We look for the pressure at which Ru (hcp) has a lattice parameter c of 4.2843 Å. A deviation of up to 0.0020 Å is accepted. Each run is a PBE calculation with Quantum ESPRESSO. The list of possible settings is fixed: 0, 2, 4, 6 and 8 GPa. Runs at other settings are not possible.

We start at 0 GPa. The result is 4.2931 Å. The search stands at a value that is too high. It is known that pressure usually shortens the lattice parameters. Following that, the next setting is 2 GPa. It gives 4.2849 Å. This matches 4.2843 Å within the tolerance. No further runs are needed.